# Which strain along [0001] under uniaxial stress brings the density of MgSnAs2 (R3m) to its target value

We have been determining, by calculation with PBE in VASP, which strain along [0001] under uniaxial stress gives MgSnAs2 (R3m) a density of 4.282 g/cm³ to within 0.008 g/cm³. Only the settings -3, -1.5, 0, +1.5 and +3 % were available for runs, and no values between them have been computed.

Our starting point was 0 %, where the calculation gave 4.242 g/cm³.

The value obtained so far was too low, and since stretching a crystal usually lowers its density, the search moved to -1.5 %, which gave 4.281 g/cm³. That is close enough to the target of 4.282 g/cm³, and no further runs were needed.